# Adjusting the biaxial strain in the (001) plane to set the mean nearest-neighbour distance of Al3SbAs2 (Imm2)

The task here is to find the biaxial strain in the (001) plane at which the mean nearest-neighbour distance of Al3SbAs2 (Imm2) comes to 2.4991 Å, within 0.0010 Å. We answer it by calculation with PBEsol in VASP. Calculations are available only at the following settings: -2, -1, 0, +1 and +2 %.

The first run, at 0 %, gives 2.4919 Å. It helps here to recall that stretching a crystal usually moves its atoms apart. The value obtained so far is too low, so the next run uses +1 %, on the side this indicates, and yields 2.4989 Å. The target of 2.4991 Å is thus met within the tolerance, and the search ends.